The question addressed was which of 12 crystals of 5 elements would have a formation energy of −0.52 eV/atom with a tolerance of 0.10 eV/atom. Calculations with SevenNet-0 in SevenNet were performed on one candidate at a time. Previously calculated values of the volume per atom for the candidates were as follows.

| candidate | volume per atom (Å³) |
|---|---|
| BaSrHfTiO6 (I-4) | 13.56 |
| YSc3Ga3In2N9 (P31m) | 11.70 |
| BaZrNbSnO6 (P4mm) | 14.72 |
| Ag2HgSiSe3O (Cm) | 24.44 |
| La2C2BrN4Cl (Pm) | 16.77 |
| Al2In2SbAs2P (Pmm2) | 27.05 |
| BaZrHfPbO6 (P4mm) | 14.97 |
| Rb2Al2BiSbO7 (P3m1) | 19.25 |
| BaNaHfBiO6 (P4/nmm) | 14.83 |
| Ga2In2SbAsP2 (Pmm2) | 26.37 |
| SrHfSnPbO6 (P4/mmm) | 14.11 |
| KNa2Ti2AgO6 (C2) | 14.38 |

The choice of candidates was guided by earlier results for crystals of 5 elements, in which the formation energy was mostly higher where the volume per atom was larger. The first calculation, for La2C2BrN4Cl, yielded −1.29 eV/atom. To raise the result, a candidate with a larger volume per atom was selected, namely Rb2Al2BiSbO7 (19.25 Å³). It gave −2.13 eV/atom. Against the expected tendency, Rb2Al2BiSbO7 gave a value further from the target, so the volume per atom could not account for everything. To raise the result, a candidate with a larger volume per atom was selected, namely Al2In2SbAs2P (27.05 Å³). It gave −0.30 eV/atom. A linear estimate based on the last two results gave a volume per atom of about 26.11 Å³. The candidate Ga2In2SbAsP2, with 26.37 Å³, was closest and resulted in −0.22 eV/atom. The result for Ga2In2SbAsP2 moved away from the target, contrary to the rule of thumb, which showed that the volume per atom was not the only factor. Being too high, the result led to the choice of Ag2HgSiSe3O, a crystal with a smaller volume per atom of 24.44 Å³, which yielded −0.50 eV/atom. The crystal was therefore the one sought, and the search concluded.